Task: find the biaxial strain in the (0001) plane at which the mean nearest-neighbour distance of C (P6_3/mmc) reaches 1.533 Å, within 0.001 Å. Calculations with non-SCC DFTB in DFTB+ answer this. Runs are possible only at -0.8, 0, +0.8 and +1.6 %.

A first calculation at 0 % returns 1.544 Å. So far the result is too high, and stretching a crystal usually moves its atoms apart. That points to -0.8 %, which gives 1.533 Å. This lies within the tolerance. Done in two runs.